# Biaxial strain in the (0001) plane as a handle on the minimum direct gap of GeBi4Te7 (P-3m1)

For GeBi4Te7 (P-3m1), we want the biaxial strain in the (0001) plane that gives a minimum direct gap of 0.258 eV within 0.010 eV. Calculations with LDA in FLEUR settle this. All calculations start from structures relaxed with rev-vdW-DF2. We can run the calculations at -3, -1.5, 0, +1.5 and +3 %, and at no other settings.

The search begins with a run at 0 %, which gives 0.377 eV.
The result lies too high. A single run shows no direction, so we add one at −3 %, giving 0.575 eV.
A linear estimate from the last two runs puts the target near +1.8 %. We run at +1.5 %, the closest setting available, and get 0.293 eV.
We are closer, but not there yet. Going further, to +3 %, gives 0.225 eV.
Between +1.5 % and +3 % the result crosses the target of 0.258 eV, yet neither setting is close enough. The best we can offer is +3 %, which gives 0.225 eV. Interpolating linearly between the two gives an estimate of about +2.3 %.